Calculations with SevenNet-0 in SevenNet are carried out at several values of the strain along [0001] under uniaxial stress until the density of Ti2CrN3 (P-3m1) lies within 0.005 g/cm³ of 5.472 g/cm³. Runs can be performed only at 0, +1.5, +3 and +4.5 %.

The first calculation, at 0 %, yields 5.508 g/cm³.

The value so far is too high. Since stretching a crystal usually lowers its density, the next setting is +3 %, which gives 5.434 g/cm³.

A straight line through the last two runs reaches the target at about +1.5 %. The nearest available setting, +1.5 %, gives 5.469 g/cm³.

The search concludes at +1.5 %, where the value of 5.469 g/cm³ satisfies the target of 5.472 g/cm³, after three runs.